We want the biaxial strain in the (0001) plane that brings the volume per atom of ScAlGa2O6 (R3) to 9.36 Å³, allowing 0.01 Å³ either way. Calculations with LDA in CP2K settle this. We can only run the calculation at -2.25, -1.5, -0.75 and 0 %.

To begin with, we calculate at 0 % and get 9.61 Å³.

So far the result is too high. We know that stretching a crystal usually gives it more volume, and that points the search toward -0.75 %. The run with -0.75 % gave 9.53 Å³.

A linear estimate based on the last two runs gives about -2.34 %. The closest available choice is -2.25 %, which yields 9.36 Å³.

That falls within the tolerance, which finishes the search after three runs.